### Matching a wanted formation energy within a set of crystals of space group C2

The target is a formation energy of −0.4701 eV/atom, within 0.0400 eV/atom. There are 10 crystals of space group C2 to choose from. Each is calculated in turn with PET-OMat-S+D3(BJ) in UPET 0.3.1. The mean nearest-neighbour distance of every candidate is known from earlier calculations. We list them below.

```
candidate,mean nearest-neighbour distance (Å)
SeS5,2.1013
In5CuTe8,2.7260
Al3GaCd2Se8,2.4443
YSc3Al2N6,2.0977
Sc3Ga2InN6,2.1619
In5As3P2,2.5831
Li4SiCS6,2.0554
Al3Ga2InSb6,2.6704
Na4SiCS6,2.1976
Hf3Si3As8,2.4663
```

For crystals of space group C2, earlier results link the mean nearest-neighbour distance and the formation energy. A larger mean nearest-neighbour distance mostly means a higher formation energy. The choice of candidates follows this rule.

The search begins with Na4SiCS6. Its formation energy is −0.8109 eV/atom. This is too low, so the next candidate has a larger mean nearest-neighbour distance: Al3GaCd2Se8, with 2.4443 Å. It gives −0.7263 eV/atom. Too low. A crystal with a larger mean nearest-neighbour distance is next. Al3Ga2InSb6 has 2.6704 Å and gives −0.0568 eV/atom. A straight line through the last two results puts the target at a mean nearest-neighbour distance of about 2.5308 Å. Of the candidates left, In5As3P2 comes nearest, with 2.5831 Å. It gives −0.1710 eV/atom. This is too high, so the next candidate has a smaller mean nearest-neighbour distance: Hf3Si3As8, with 2.4663 Å. It gives −0.2122 eV/atom. The screening stops here with no hit. By the guiding rule and the data so far, the mean nearest-neighbour distance of the wanted crystal should lie between 2.4443 Å and 2.4663 Å. Among the untried candidates, none has a mean nearest-neighbour distance in this window. The closest value came from Al3GaCd2Se8: −0.7263 eV/atom.